Matching a given maximum zone-centre phonon frequency without LO shift among crystals that contain silicon

The maximum zone-centre phonon frequency without LO shift of 9 crystals that contain silicon is calculated one candidate at a time, with rev-vdW-DF2 in Quantum ESPRESSO, until one comes within 20 cm⁻¹ of 459 cm⁻¹.

Earlier calculations give the following values of mean nearest-neighbour distance for the candidates.

```
candidate       mean nearest-neighbour distance (Å)
Si3H (P-3m1)                                 1.9337
SiSnC2 (P-6m2)                               1.9563
GeSiC2 (P-6m2)                               1.8288
AlSiTe (R-3m)                                2.5111
PtSiSnC (R3m)                                2.1036
AlSiSe (R-3m)                                2.4214
SiC (P6_3/mmc)                               1.7906
AlSiPS (P3m1)                                2.3069
Si3SnO6 (R3)                                 1.8596
```

For crystals that contain silicon, a larger mean nearest-neighbour distance has in earlier results usually been accompanied by a lower maximum zone-centre phonon frequency without LO shift. The next candidate was selected accordingly.

For the first candidate, PtSiSnC, the maximum zone-centre phonon frequency without LO shift comes out as 755 cm⁻¹.

Since the result is too high, AlSiPS is chosen next for its larger mean nearest-neighbour distance of 2.3069 Å. Its calculated value is 516 cm⁻¹.

From the last two results, a linear estimate gives a mean nearest-neighbour distance of roughly 2.3554 Å. The nearest remaining candidate, AlSiSe, has 2.4214 Å and gives 488 cm⁻¹.

The result lies above the target, so AlSiTe, whose mean nearest-neighbour distance is larger at 2.5111 Å, is calculated next. It yields 472 cm⁻¹.

As the result lies within the tolerance, the search ended with this crystal.